Finding the biaxial strain in the (0001) plane that gives SiC4 (R3m) a desired band gap

Suppose we need the band gap of SiC4 (R3m) to be 1.155 eV, within 0.040 eV. Calculations with PBE in Quantum ESPRESSO tell us which biaxial strain in the (0001) plane achieves this. Calculations are available only at the following settings: -2, -1, 0, +1 and +2 %.

The search opens with a run at 0 %, which gives 0.768 eV.

The value is below the target, but a single run does not show the direction, so we try +2 % next and obtain 1.132 eV. This is within the tolerance, so the search ends here after two runs.